Screening crystals of space group P2_1/c by band gap

The aim is to find, among 9 crystals of space group P2_1/c, a crystal whose band gap is 3.03 eV within 0.07 eV. We use PBEsol+D3(BJ) in GPAW 26.7.0 and calculate one candidate at a time. Structure relaxation had been done separately, with HSE06+D3.

The mean atomic mass is already known for every candidate and is listed below.

| candidate | mean atomic mass (u) |
|---|---|
| SnS2 | 60.94 |
| TeH3C4 | 22.33 |
| SiS2 | 30.74 |
| H3C4S | 10.39 |
| H3C4O | 8.38 |
| H3SeC4 | 16.25 |
| ZnH6C2 | 10.61 |
| SiTe2 | 94.43 |
| AuCl3 | 75.83 |

Among crystals of space group P2_1/c, a higher mean atomic mass has in earlier results mostly gone with a smaller band gap, and we use this to pick the next candidate. The search begins with H3SeC4. Its calculated band gap is 2.52 eV. The result is below the target. Next is H3C4O, with a lower mean atomic mass of 8.38 u, which gives 2.99 eV. So this is the crystal that matches the target of 3.03 eV, and the search ends.